**A target density of states near the Fermi level among crystals of space group I-4m2 that contain nitrogen**

The aim is to find, among 15 crystals of space group I-4m2 that contain nitrogen, one with a density of states near the Fermi level of 0.33 states/eV per atom, within a tolerance of 0.02 states/eV per atom. The calculations use PBEsol in Quantum ESPRESSO 7.5 and are done one candidate at a time. For each candidate, the volume per atom from earlier calculations is as follows.

| candidate | volume per atom (Å³) |
|---|---|
| NbWCN | 10.4 |
| LiTa2InN4 | 10.5 |
| Ti4CN | 12.7 |
| Au4NF | 16.5 |
| LaTaZn2N4 | 12.9 |
| VWCN | 9.4 |
| Au4NCl | 17.8 |
| ScCu2IN2 | 14.0 |
| TiMoN | 11.7 |
| Ga3SbN2 | 16.2 |
| Au4IN | 19.1 |
| In3AsN2 | 19.0 |
| WMoN | 11.8 |
| Au4BrN | 18.4 |
| Ti2Mo2CN | 12.4 |

Among crystals of space group I-4m2 that contain nitrogen, a larger volume per atom has mostly gone with a lower density of states near the Fermi level in earlier results. We use this to pick the next candidate.

We start with In3AsN2. Its density of states near the Fermi level is 0.19 states/eV per atom. Since the value falls short of the target, Ga3SbN2 was taken next because of its smaller volume per atom of 16.2 Å³. The result is 0.38 states/eV per atom. From a linear estimate based on the last two results, the target should lie at a volume per atom of roughly 16.9 Å³. We take Au4NF, whose volume per atom of 16.5 Å³ is nearest, and get 0.34 states/eV per atom. This crystal meets the target of 0.33 states/eV per atom, and the search stops after three runs.